Picking one of the crystals that contain magnesium by its elastic constant C44

The task is to pick out, from 9 crystals that contain magnesium, a crystal whose elastic constant C44 is 42 GPa within 1 GPa. Each candidate is calculated in turn with MACE-MPA-0, using MACE. For reference, these are the mean nearest-neighbour distances of the candidates, known from earlier calculations:

```
candidate    structure  mean nearest-neighbour distance (Å)
Mg2Hg2SeS3         R3m                               2.5213
MgZnAl4O8        F-43m                               1.9382
MgZnSe2            R3m                               2.5204
MgCdSi2P4          I-4                               2.3466
MgZn2P2          P-3m1                               2.5075
Sr4LiMg           I422                               3.6066
Mg2Mn3AlSe8       R-3m                               2.5831
Mg3Ni3P4         P-43m                               2.3628
MgZn2S3           P3m1                               2.3799
```

Earlier results for crystals that contain magnesium show that those with a larger mean nearest-neighbour distance mostly have a lower elastic constant C44, so I used that to guide the choice. The first calculation, for MgZnSe2, gave 18 GPa. The result lies below the target. The next candidate was MgCdSi2P4, with a smaller mean nearest-neighbour distance of 2.3466 Å, and it gave 42 GPa. Since that is close enough to 42 GPa, this crystal is the one the search was meant to find, and the search ends after two runs.